The aim is to find the shear strain ε_xy at which Na2S (antifluorite) has a shortest interatomic distance of 2.825 Å, to within 0.001 Å. The runs use PBE in the unnamed code. Calculations can be done at 0, +0.29, +0.57, +0.86, +1.14, +1.43, +1.71 and +2 % and at no other setting.

The first run, at 0 %, gives 2.844 Å. We started at the end of the range, and the result came out too high. That leaves settings on one side only. Next is +0.57 %, which gives 2.835 Å.

Drawing a straight line through the last two results gives roughly +1.20 %. The nearest setting we can use is +1.14 %, and it gives 2.828 Å. A straight line through the last two runs reaches the target at about +1.38 %. The nearest available setting is +1.43 %, which gives 2.824 Å. Close enough to the target of 2.825 Å. The search ends after four runs.